# Matching a target density of states near the Fermi level among crystals that contain tantalum

The search looked for a density of states near the Fermi level of 0.40 states/eV per atom, within 0.03 states/eV per atom, among 12 crystals that contain tantalum. Each candidate was calculated in turn in Quantum ESPRESSO at the PBE level.

Below, each candidate is listed with its mean nearest-neighbour distance, taken from earlier calculations.

```
candidate  structure  mean nearest-neighbour distance (Å)
TiTa2W3         P2/m                                 2.77
Ta2WCN2           Pm                                 2.09
TaZnN2         P-6m2                                 2.19
MgTaHg6        P-6m2                                 3.01
TaNbP2        Pmc2_1                                 2.43
Ta3VP4          Pmm2                                 2.48
TaSi2Ge3        P3m1                                 2.44
Hf2Ta3C5      I4/mmm                                 2.24
TiTaCo6        P-6m2                                 2.47
TaW2            Fmmm                                 2.75
Ba2TaFeO6     P4/mmm                                 2.16
Ta2WCN2         Amm2                                 2.07
```

Among crystals that contain tantalum, a larger mean nearest-neighbour distance had mostly gone with a higher density of states near the Fermi level in earlier results. The choice was guided by this.

The search began with Ta2WCN2 (Pm), which gave 0.14 states/eV per atom. To raise the value, Hf2Ta3C5 was calculated next, its mean nearest-neighbour distance being 2.24 Å and thus larger. The result was 0.29 states/eV per atom. The straight line through the last two points reached the target at a mean nearest-neighbour distance near 2.35 Å. The next candidate was therefore TaNbP2, whose mean nearest-neighbour distance is 2.43 Å. It gave 0.42 states/eV per atom. The search ended here, since this was the crystal that had been sought.